Tuning the volume per atom of Cu2SiS3 (Cmc2_1) by strain along [100] under uniaxial stress

For Cu2SiS3 (Cmc2_1) I looked for the strain along [100] under uniaxial stress that gives a volume per atom of 16.730 Å³, accepting a deviation of up to 0.010 Å³. The calculations were done with LDA in CP2K 2026.2. I can run the calculation at -2, -1, 0, +1 and +2 % and at no other setting.

The first run, at +2 %, gives 16.794 Å³. It is known that stretching a crystal usually gives it more volume. The value I have is too high, so I stepped to 0 % on the appropriate side and obtained 16.655 Å³. A straight line through the last two runs reaches the target at about +1.1 %. The nearest available setting is +1 %, which gives 16.725 Å³. That meets the target within tolerance. I ended the search after three runs.